**Strain normal to the plane of ZnCdO2 (P-4m2) as a function of biaxial strain in the (100) plane**

The biaxial strain in the (100) plane is varied until the strain normal to the plane of ZnCdO2 (P-4m2) equals -0.46 % to within 0.10 %. Each run is a calculation with PBE in VASP. Runs can be carried out at -1, -0.5, +0.5 and +1 % only.

At +1 %, the starting point, the calculation returns -1.02 %. At this stage the result is too low. It is known that a crystal that is stretched in a plane usually gets thinner across it. The search therefore moves to -0.5 %, where the calculated value is 0.53 %. On a linear estimate from the last two runs, the target lies near +0.46 %. The closest setting available is +0.5 %, and the result there is -0.52 %. This result is within the tolerance, and the search ends after three runs.